The aim was a band gap of 0.87 eV for Hf3TiS8 (single layer), with a tolerance of 0.02 eV, reached by varying the biaxial strain in its plane. All runs were done in the unnamed code at the r2SCAN level. Runs were available for -2, -1, 0, +1 and +2 %, and only for these.

Starting at -2 %, the calculation returned 0.79 eV.
The first run used a setting at one end of the range and gave a value that was too low. The search therefore moved to the only side left and tried -1 %, which gave 0.88 eV.
This was within the tolerance, and the search ended after two runs.
Interpolated between the runs, exactly 0.87 eV would have been reached at about -1.11 %.